### Screening crystals that contain aluminium by band gap

To find which of 10 crystals that contain aluminium comes within 0.2 eV of a band gap of 4.3 eV, I ran PBEsol in SIESTA for one candidate at a time. Before these calculations, the structures were relaxed with PBE, a different method.

Below is the mean atomic mass of each candidate, which is already known.

| candidate | mean atomic mass (u) |
|---|---|
| Al2GaN3 (Cm) | 27.6 |
| ScAlO3 (R3c) | 24.0 |
| Ga3AlAs4 (Amm2) | 67.0 |
| Al5BN6 (R3) | 19.1 |
| Sc3Al2N5 (R-3m) | 25.9 |
| ZrHf3Al4N8 (P-3m1) | 52.9 |
| YAlO3 (Imma) | 32.8 |
| YAlO3 (I4/mcm) | 32.8 |
| LaScAl2O6 (P4/mmm) | 33.4 |
| ScAl2P3 (P-6m2) | 32.0 |

For crystals that contain aluminium, earlier results show a smaller band gap mostly in those with a higher mean atomic mass. The search follows this. Al2GaN3 comes first. The calculation gives 3.2 eV. The result is below the target, so I took Al5BN6, with a lower mean atomic mass of 19.1 u. It gives 4.3 eV. This crystal is the one being sought, so the search ends after two runs.